We ask at which biaxial strain in the (11-20) plane the density of ZrMoN2 (P-3m1) reaches 7.85 g/cm³ within 0.01 g/cm³, and answer this with PBE calculations in Quantum ESPRESSO 7.5. We compute this quantity only at 0, +0.5, +1 and +1.5 %.

The search begins at 0 %, which yields 8.01 g/cm³. With the current value too high, we turn to +0.5 %, because stretching a crystal usually lowers its density. This run yields 7.96 g/cm³. From a linear estimate, the target lies at about +1.60 %. The nearest setting we can use is +1.5 %, and it yields 7.86 g/cm³. This run satisfies the tolerance and completes the search.